Among 8 crystals of three elements, one with a Fermi velocity of 4.237 ×10⁵ m/s, within 0.080 ×10⁵ m/s, is sought. Candidates are calculated one at a time with revPBE in ABINIT 10.8.3. Geometries come from a prior relaxation with PBEsol.

The mean atomic mass of each candidate is already known:

| candidate | structure | mean atomic mass (u) |
|---|---|---|
| AlHgO2 | R-3m | 65 |
| TiTaAl2 | Pmmm | 71 |
| MgCuO2 | P-6m2 | 30 |
| TiAl2W | Pmmm | 71 |
| TiMoN2 | P-6m2 | 43 |
| TiMoH | Amm2 | 48 |
| TiTaSi2 | P-6m2 | 71 |
| Co2IN | P-4m2 | 65 |

For crystals of three elements, earlier results link a higher mean atomic mass mostly to a higher Fermi velocity. The search uses this to choose candidates.

1. Starting with Co2IN gives 1.983 ×10⁵ m/s.
2. To bring the value up, TiTaAl2 with a higher mean atomic mass (71 u) is calculated next: 4.200 ×10⁵ m/s.

The result is within the tolerance, and this crystal is the one sought.